The biaxial strain in the (0001) plane is sought at which Ti3WC4 (R-3m) has a density of 8.25 g/cm³ (tolerance 0.02 g/cm³). Runs are done with GFN1-xTB in tblite. Runs can only be made at the following settings: -2, -1, 0, +1 and +2 %.

At 0 %, the first calculation yields 8.15 g/cm³. The result so far is too low, and stretching a crystal usually lowers its density. On that basis the search continues with −1 %, which returns 8.25 g/cm³. This is within tolerance of the target, and the search ends.